### Reaching a set mean nearest-neighbour distance in W2MoSe3S3 (Cm) by adjusting the biaxial strain in the (001) plane

For W2MoSe3S3 (Cm), the biaxial strain in the (001) plane is varied until the mean nearest-neighbour distance reaches 2.451 Å within 0.001 Å. Each run is a PBE+D3(BJ) calculation in GPAW. The data set covers -1.5, -0.75, 0, +0.75 and +1.5 % and no intermediate settings.

The search opens with a run at 0 %, which gives 2.447 Å. It is known that stretching a crystal usually moves its atoms apart. With the current value too low, the next setting is +0.75 %, and it gives 2.451 Å. That result is close enough to 2.451 Å, and the search stops after two runs.